Which biaxial strain in the (001) plane gives Co2NiPdPt2 (C2/m) a strain normal to the plane of −0.849 %? We accept any result within 0.090 %. To find out, we run PBE calculations in VASP. Only the following settings can be chosen for a run: -1, -0.5, +0.5 and +1 %.

At −0.5 %, the first calculation yields 0.470 %. The current value is too high. Here the physics helps, since a crystal that is stretched in a plane usually gets thinner across it. The next setting is therefore +0.5 %. It gives −0.455 %. Draw a straight line through the last two runs. It reaches the target at about +0.93 %. The nearest available setting is +1 %, which gives −0.896 %. This result is within the tolerance. No more runs are needed.